Question: which of the 12 crystals of space group Pnnm has a Young's modulus of 316.0 GPa, within 9.0 GPa? I calculate the Young's modulus with PET-OMat-S in UPET 0.3.1, one candidate at a time. I collect the formation energy of each candidate from earlier calculations in the table below.

| candidate | formation energy (eV/atom) |
|---|---|
| OsP2 | -0.521 |
| IrTe2 | -0.233 |
| CrGeTe2 | 0.003 |
| Pt2B | -0.256 |
| Ag3Pt | -0.015 |
| Rh2B | -0.272 |
| NiAg3 | 0.167 |
| PtAs2 | -0.486 |
| CuAuSn2 | -0.123 |
| CoNiSn2 | -0.137 |
| CoNiAs2 | -0.260 |
| WMoN2 | -0.381 |

Earlier results for crystals of space group Pnnm show that those with a higher formation energy mostly have a lower Young's modulus. I use this to choose the next candidate.

Run 1 is CuAuSn2, giving 89.5 GPa.

The result is too low. Next is PtAs2, with a formation energy of -0.486 eV/atom, which is lower. It gives 155.5 GPa.

Since the value is too low, I pick OsP2, whose formation energy is lower at -0.521 eV/atom. Result: 318.4 GPa.

This is the crystal I was looking for, and the search ends after three runs.